The density of AlGa2AsP2 (P3m1) depends on the pressure. The setting at which it reaches 4.18 g/cm³, within 0.01 g/cm³, is located here by calculations with PBEsol in VASP. Only the settings 0, 2, 4 and 6 GPa are accessible to calculation.

At 0 GPa, the starting point, the result is 3.99 g/cm³. At this stage the result is too low. It is known that pressure raises the density, and the search therefore moves to 4 GPa, where the value is 4.18 g/cm³. This result agrees with the target of 4.18 g/cm³ within the tolerance, and the search ends after two runs.